**Finding the pressure at which RbPb2I5 (I4/mcm) reaches a target minimum direct gap**

The question addressed is which pressure gives RbPb2I5 (I4/mcm) a minimum direct gap of 1.472 eV to within 0.020 eV. The answer comes from a series of PBEsol+D3 calculations in SIESTA. No runs can be made between the listed settings, which are 0, 2, 4 and 6 GPa.

The first run, at 0 GPa, gives 1.794 eV.

With the starting setting at the edge of what is available and its result above the target, the search can only proceed in one direction. It moves to 2 GPa, where the calculation returns 1.781 eV.

The direction of the last step was right but its size was too small, so 6 GPa is tried next and gives 1.482 eV.

The result is within the tolerance, so the workflow accepts it and stops the search.